This search goes through 8 crystals with the spinel structure to find a maximum zone-centre phonon frequency without LO shift of 714.6 cm⁻¹, within 4.0 cm⁻¹. One candidate is calculated at a time, using PBEsol in the unnamed code.

Earlier calculations give the bulk modulus for each candidate, as listed below.

\begin{tabular}{lr}
\hline
candidate & bulk modulus (GPa) \\
\hline
CaIn2O4 & 131.2 \\
MgRh2O4 & 184.3 \\
TiCo2O4 & 200.7 \\
Co2NiTe4 & 102.3 \\
MgIn2O4 & 140.9 \\
ZnGa2O4 & 187.1 \\
Sc2ZnO4 & 161.9 \\
MnGa2O4 & 180.0 \\
\hline
\end{tabular}

The search relies on a trend seen in earlier results for crystals with the spinel structure. Those with a higher bulk modulus mostly have a higher maximum zone-centre phonon frequency without LO shift.

The search starts with MnGa2O4, which gives 667.4 cm⁻¹. The result is below the target. A crystal with a higher bulk modulus is next, ZnGa2O4 at 187.1 GPa, and it gives 682.5 cm⁻¹. The value lies below the target, so the next candidate needs a higher bulk modulus. TiCo2O4, with 200.7 GPa, gives 713.5 cm⁻¹. That settles it: this is the crystal that was looked for.